Here is how I found the strain along [001] under uniaxial stress at which SiGeO4 (Cmmm) has a transverse strain of -0.6 %, to within 0.1 %. All runs were done with PBEsol in GPAW. I should add that I can only run the calculations at -2, -1, +1 and +2 % and at nothing in between.

The first setting was +1 %, with a result of -0.3 %.

The value so far was too high, and since a crystal that is stretched in one direction usually shrinks across it, the next setting had to lie on the side that corrects this. I chose +2 %, which gave -0.6 %. Since this lies within the tolerance, the search was complete after two runs.